We seek the share of Ba replaced by Ca at which Ba3BiN (Pm-3m) has a formation energy of -0.928 eV/atom, within 0.020 eV/atom. The answer comes from PBEsol calculations in VASP. We can compute results at 0, 33.3, 66.7 and 100 %, and at no other setting.

First, a run at 100 %. It gives -1.116 eV/atom. The search started from an extreme setting. That run gave a value that was too low. All remaining settings therefore lie on one side. The next choice was 33.3 %, which gave -0.846 eV/atom.

A linear estimate from the last two runs points to about 54 %. We run the closest setting, 66.7 %, and get -0.921 eV/atom. The result lies within the tolerance. No further runs are needed.

The table shows the full set of runs in their original order.

```
share replaced (%),formation energy (eV/atom)
100,-1.116
33.3,-0.846
66.7,-0.921
```